# Which of the films that contain oxygen has the electron affinity we are after?

Which of 8 films that contain oxygen has an electron affinity of 2.918 eV, within 0.100 eV? To find out, we calculate the electron affinity with revPBE in SIESTA, one candidate at a time. These calculations start from structures that had already been relaxed with another method, PBEsol.

From previous calculations, the candidates have these values of band gap:

\begin{tabular}{lrrr}
\hline
candidate & crystal structure & film & band gap (eV) \\
\hline
Lu2Si2O7(110) & C2/m & 5.3 Å & 3.79 \\
Li2TiO3(010) & C2/c & 4.3 Å & 2.28 \\
CaFeSO(11-20) & P6\_3mc & 7.5 Å & 0.20 \\
La2MgTiO6(010) & P2\_1/c & 11.1 Å & 2.95 \\
CdTiO3(10-11) & R-3 & 4.3 Å & 2.47 \\
HfO2(100) & P4\_2/nmc & 7.1 Å & 3.84 \\
Si5S2O8(10-10) & – & 7 Å, S at the surface & 1.28 \\
Zr2SO3(100) & – & 10 Å, S at the surface & 1.42 \\
\hline
\end{tabular}

Among films that contain oxygen, a larger band gap has mostly gone together with a smaller electron affinity in earlier results. That helps decide which candidate to try.

The search begins with HfO2(100), giving 1.694 eV. That falls short of the target, which points to a smaller band gap. The choice is CdTiO3(10-11), with a band gap of 2.47 eV, and it comes out at 2.936 eV. So this is the crystal we set out to find, and it took two runs to get there.